**Search among crystals that contain bromine for a specified density**

For 12 crystals that contain bromine, the density is computed one by one with PBE+D3(BJ) using CP2K, until a value of 3.9 g/cm³ within 0.1 g/cm³ is found. The candidates are listed below together with their known mean atomic mass.

| candidate | structure | mean atomic mass (u) |
|---|---|---|
| Ca2BrN | R-3m | 43.52 |
| KBr | rock salt | 59.50 |
| Na2BrCl | P4/mmm | 40.33 |
| Cs2TlBiBr6 | Fm-3m | 115.86 |
| RbGeIBr2 | P4/mmm | 88.96 |
| Cs2CdHgBr6 | Fm-3m | 105.82 |
| Sn2BrNF4 | Pmmm | 50.92 |
| PbBrF | P4/nmm | 102.03 |
| Cs2InAgBr6 | Fm-3m | 96.79 |
| Mg2SnBr6 | C2/m | 71.86 |
| Cu2AsBr | P3m1 | 70.48 |
| BaBiS2Br | I4mm | 98.07 |

Among crystals that contain bromine, those with a higher mean atomic mass have mostly been found to have a higher density as well. The choice is guided accordingly. A first calculation is made for Ca2BrN, giving 3.6 g/cm³. Too low a value calls for a higher mean atomic mass, and Sn2BrNF4, with 50.92 u, is calculated next, yielding 3.8 g/cm³. The crystal looked for is thus identified, its result matching the target of 3.9 g/cm³.